I looked for the share of P replaced by As at which the lattice parameter a of BeSiP2 (R3m) reaches 3.744 Å, within 0.010 Å, by calculating it with SevenNet-l3i5 in SevenNet. Only 0, 25, 75 and 100 % can be used as settings.

I started at 25 %, which gives 3.640 Å. This is below the target, and a single run does not show which way to go, so I made a second run at 0 %. It gives 3.599 Å.

A linear estimate from the last two points gives about 88 %, so I chose the nearest available setting, 100 %. This yields 3.804 Å. Drawing a straight line through the two most recent results puts the target at roughly 71 %. The nearest setting I can use is 75 %. It gives 3.748 Å. This is within the tolerance of the target, so I stopped the search here.

For reference, all of these runs are collected in the following table in the order I made them.

| share replaced (%) | a (Å) |
|---|---|
| 25 | 3.640 |
| 0 | 3.599 |
| 100 | 3.804 |
| 75 | 3.748 |